Target: a band gap of 0.83 eV (tolerance 0.01 eV) for GeSnO4 (I-4m2), to be reached by adjusting the strain along [001] under uniaxial stress. Method PBEsol, code FLEUR MaX-R8.1. The structures used here come from an earlier relaxation with PBE. The available settings are -1.2, 0, +1.2 and +2.4 %, and runs at any other setting are not possible.

At 0 %, the result is 0.95 eV. The value is too high, and a single point gives no direction. A second run at +2.4 % gives 0.80 eV.

Since the results at 0 % and +2.4 % bracket the target, a run at +1.2 %, between them, comes next. It yields 0.87 eV. The search ends without a match. Interpolating linearly between +1.2 % and +2.4 % puts 0.83 eV near +1.9 %, but no available setting lies there. +2.4 % comes closest, at 0.80 eV.

For reference, the runs described so far, in the order they were made:

\begin{tabular}{lr}
\hline
strain (\%) & band gap (eV) \\
\hline
0 & 0.95 \\
2.4 & 0.80 \\
1.2 & 0.87 \\
\hline
\end{tabular}